**Identifying a crystal with a required elastic constant C13 among crystals that contain boron**

This section describes a search among 14 crystals that contain boron for an elastic constant C13 of 22 GPa (tolerance 5 GPa). Candidates were calculated sequentially with PBE in CP2K.

The following table lists, for each candidate, the formation energy established in earlier calculations.

```json
[
  {"candidate": "B3SbAsP", "structure": "P3m1", "formation energy (eV/atom)": 0.11},
  {"candidate": "InBSbP", "structure": "R3m", "formation energy (eV/atom)": 0.12},
  {"candidate": "BP", "structure": "wurtzite", "formation energy (eV/atom)": -0.46},
  {"candidate": "BSbP2", "structure": "P3m1", "formation energy (eV/atom)": 0.24},
  {"candidate": "InBSbP", "structure": "P3m1", "formation energy (eV/atom)": 0.15},
  {"candidate": "InBP2", "structure": "R3m", "formation energy (eV/atom)": 0.13},
  {"candidate": "InBP2", "structure": "P-4m2", "formation energy (eV/atom)": 0.04},
  {"candidate": "InBN2", "structure": "P-4m2", "formation energy (eV/atom)": 0.06},
  {"candidate": "TaB2", "structure": "P6/mmm", "formation energy (eV/atom)": -0.68},
  {"candidate": "B2PN", "structure": "R3m", "formation energy (eV/atom)": -0.30},
  {"candidate": "AlBO3", "structure": "R-3c", "formation energy (eV/atom)": -2.67},
  {"candidate": "GaBO3", "structure": "R-3c", "formation energy (eV/atom)": -2.07},
  {"candidate": "AlB2AsP2", "structure": "I-4m2", "formation energy (eV/atom)": -0.19},
  {"candidate": "GaBPN", "structure": "P3m1", "formation energy (eV/atom)": -0.43}
]
```

Among crystals that contain boron, a higher formation energy has in earlier results mostly gone with a lower elastic constant C13. The selection of candidates was guided accordingly. The first candidate is GaBPN, for which the elastic constant C13 comes out at 43 GPa. The value lies above the target. The next candidate, AlB2AsP2, has a higher formation energy of -0.19 eV/atom and yields 65 GPa. For AlB2AsP2, the value departs from the target instead of approaching it. The formation energy alone therefore does not account for the trend. As the result exceeds the target, we turned to BSbP2, whose formation energy is higher (0.24 eV/atom). The calculated value is -6 GPa. From the last two results, a linear estimate gives a formation energy of approximately 0.07 eV/atom. Among the candidates not yet calculated, InBN2 (0.06 eV/atom) is nearest, and its value is 139 GPa. The last two results, connected by a straight line, point to a formation energy of around 0.21 eV/atom. Of those remaining, InBSbP (P3m1) lies nearest at 0.15 eV/atom and yields 25 GPa. The search thus ends with this crystal, whose value agrees with the target of 22 GPa within the tolerance.